To find the share of Sc replaced by Al at which the lattice parameter b of Sc3InN4 (Pmmm) comes to 4.53 Å (within 0.01 Å), I ran MACE-MPA-0+D3(BJ) calculations in MACE. Keep in mind that calculations could only be done for 0, 33.3, 66.7 and 100 %.

I began at 100 % and got 4.24 Å.

With the first run at the end of the range already too low, the search could only move one way. Running 66.7 % gave 4.37 Å.

The last two results, joined by a straight line, hit the target at roughly 26 %. So next is 33.3 %, giving 4.47 Å.

Based on a straight line through the previous two runs, about 13 % should do it. Running at 0 %, the nearest option, gives 4.53 Å.

Close enough: the result is within tolerance, and four runs were needed in total.